### Finding the biaxial strain in the (001) plane that gives HfCdCu2O4 (C2/m) the wanted density

At which biaxial strain in the (001) plane does the density of HfCdCu2O4 (C2/m) reach 6.723 g/cm³, within 0.007 g/cm³? To answer this, we ran MACE-MPA-0 calculations in MACE 0.3.16. The available runs cover 0, +1, +2 and +3 %, and nothing in between or beyond.

The first run, at +2 %, gives 6.677 g/cm³. The value so far is too low. Since stretching a crystal usually lowers its density, the next setting to try is 0 %, which gives 6.770 g/cm³. The last two points, joined by a straight line, hit the target at about +1.0 %. At +1 %, the nearest setting on offer, the result is 6.721 g/cm³. This lands within the tolerance around the target of 6.723 g/cm³, so no further runs are needed.